# Finding the biaxial strain in the (010) plane that gives Si3SnO8 (C2/m) a chosen minimum direct gap

My aim was to find the biaxial strain in the (010) plane for which the minimum direct gap of Si3SnO8 (C2/m) comes to 5.859 eV with an accuracy of 0.020 eV. I did this with GLLB-SC in GPAW 26.7.0. All structures were taken from an earlier relaxation with PBEsol. I could only run the calculations at -2, -1, 0, +1 and +2 %.

I started at 0 % and got 5.977 eV. With the value too high and only one point so far, I needed a second run to see the trend. At -1 % I got 6.106 eV.

I drew a straight line through my last two results, which crosses the target near +0.9 %. The nearest setting available was +1 %, giving 5.862 eV. Since this lies within the tolerance, I took it as the final result and stopped.